### Controlling the band gap of Si2GeSnO8 (P1) with the strain along [001] under uniaxial stress: a worked exercise

The task is to find the strain along [001] under uniaxial stress that brings the band gap of Si2GeSnO8 (P1) to 2.951 eV, within 0.005 eV. Each run is a calculation with PBE in GPAW 26.7.0. Only the settings -0.8, 0, +0.8 and +1.6 % are available for the calculations.

The first run is at 0 %. It gives 2.986 eV. This is too high. One run alone does not tell us which way to go, so we try +0.8 %. It gives 2.951 eV. The tolerance is met. The search took two runs.